Locating the biaxial strain in the (001) plane at which AlInAsP (Pmm2) attains a given mean nearest-neighbour distance

For AlInAsP (Pmm2), the question is which biaxial strain in the (001) plane brings the mean nearest-neighbour distance to 2.4970 Å, within 0.0020 Å. This is answered by calculations with PBE in ABINIT 10.8.3. Runs are limited to -1.2, 0, +1.2 and +2.4 %, and no intermediate settings are available.

The initial calculation at -1.2 % yields 2.4662 Å.

Physically, stretching a crystal usually moves its atoms apart. As the value so far is too low, the next run was made with 0 %, which yields 2.4767 Å.

The last two results define a straight line that meets the target at about +2.3 %. At +2.4 %, the nearest setting available, the value is 2.4981 Å.

With this, the target of 2.4970 Å is met within the tolerance, and the search stops here.